Search over biaxial strain in the (001) plane for a target density of states near the Fermi level in Al5Co3 (Pm)

The search described below seeks the biaxial strain in the (001) plane at which Al5Co3 (Pm) has a density of states near the Fermi level of 0.593 states/eV per atom, within 0.005 states/eV per atom, with every run done with PBEsol in VASP 6.6.1. Runs are available at -2, -1, 0, +1 and +2 % and at no other settings, which means the setting in question can only be one of these.

At +2 %, the first value obtained is 0.693 states/eV per atom. With the first run placed at an extreme setting and its result too high, the remaining choices all lay on one side of it. The search therefore continued with 0 %, and the result there was 0.641 states/eV per atom. A linear estimate from the last two results places the target near -1.8 %. The closest setting available is -2 %, where the value is 0.591 states/eV per atom. This lies within the tolerance, so the search ends here after three runs.

For reference, the runs discussed so far are listed below in chronological order.

```
strain (%)  DOS within 0.2 eV of the Fermi level (states/eV per atom)
2                                                               0.693
0                                                               0.641
-2                                                              0.591
```